**Search among crystals of space group I4/mmm for a given longitudinal speed of sound**

This search covers 12 crystals of space group I4/mmm. The target longitudinal speed of sound is 4.5 km/s, within 0.2 km/s. Candidates are calculated one after the other with PBEsol in VASP 6.6.1. Earlier calculations give the volume per atom of each candidate. The table lists them.

```
candidate,volume per atom (Å³)
Cr2Tl,14.6
Sc2GaN3,10.7
K2MgF4,14.7
NbAs2,16.3
SrPd2P2,17.2
Mg6ZnO7,9.4
ZrCo2Si2,13.2
YAu2,20.2
ScCu2Si2,14.3
NiCu2Ru,11.8
GaIn2N3,11.6
CsAuCl3,29.0
```

For crystals of space group I4/mmm, earlier results link volume per atom and longitudinal speed of sound. A larger volume per atom mostly comes with a lower longitudinal speed of sound. The choice below follows this.

The search starts with Sc2GaN3. Result: 8.8 km/s. The last result is too high, so the search moves to a larger volume per atom. YAu2 (20.2 Å³) gives 3.6 km/s. A straight line through the last two results puts the target at a volume per atom of about 18.6 Å³. Of the candidates left, SrPd2P2 comes nearest with 17.2 Å³, and it gives 5.3 km/s. Result: no match found. The target was 4.5 km/s. The search rule and the completed runs place the expected volume per atom between 17.2 Å³ and 20.2 Å³. None of the remaining candidates falls in that interval. Closest value: 5.3 km/s, for SrPd2P2.